Screening single layers that contain selenium for a chosen value of electron affinity

We search 13 single layers that contain selenium for an electron affinity of 3.58 eV, within 0.08 eV, calculating one candidate at a time with r2SCAN+rVV10 in VASP 6.6.1. The geometries were taken from an earlier relaxation with PBEsol, a method different from the one used here. For reference, the table lists the band gap of each candidate, taken from earlier calculations.

```
candidate    band gap (eV)
SnSe2                1.065
BiSbSe3              0.861
Bi2Sb4Se9            0.815
HfPtSe4              0.833
Sb2Se3               0.768
SnSe                 0.911
BiSb3Se6             0.799
PbSe                 1.552
GaSe                 2.615
ZrSe2                0.681
In2Se3               0.744
Bi4Se3S3             1.292
TaNbSe2S2I4          1.607
```

Since earlier results for single layers that contain selenium show that a larger band gap mostly comes with a smaller electron affinity, we choose the next candidate with this in mind.

Beginning with ZrSe2, we find an electron affinity of 5.18 eV.

The result is too high, so we pick TaNbSe2S2I4, which has a larger band gap of 1.607 eV. Its calculation gives 3.70 eV.

Since the result is above the target, we turn to a crystal with a larger band gap, namely GaSe (2.615 eV). It gives 3.53 eV.

This is the crystal we were looking for, so the search ends here after three runs.